I have 13 crystals that contain selenium to choose from and want one with a refractive index of 2.42, within 0.03. The refractive index is calculated with PBEsol in the unnamed code, candidate by candidate.

The following table lists the band gap for every candidate, as known from earlier calculations.

| candidate | structure | band gap (eV) |
|---|---|---|
| Li2In2SeS3 | C2 | 1.96 |
| Al2Au2SeS3 | C2 | 1.59 |
| Mg2SeS | Pmn2_1 | 2.72 |
| Mg5SeS4 | C2/m | 2.35 |
| Li2Al2TeSe3 | C2 | 2.54 |
| CaSeO4 | Cmcm | 3.72 |
| Ba3SeS2 | P-3m1 | 1.91 |
| NaYSeS | Cm | 1.90 |
| Li2YSbSe4 | P2/m | 1.03 |
| AlGaHgSe2 | C2/m | 1.14 |
| Mg6Se5S | R3 | 2.59 |
| Sc3AgAs2Se2 | P-4m2 | 1.01 |
| MgSe | NiAs type | 2.35 |

Earlier results for crystals that contain selenium show that those with a larger band gap mostly have a lower refractive index. I use this to guide my choice.

The first candidate is Li2In2SeS3. Its refractive index comes out as 2.32.

Since the value is too low, I choose a crystal with a smaller band gap, namely NaYSeS at 1.90 eV. Its result is 2.41.

That matches the target of 2.42, and I stop after two runs.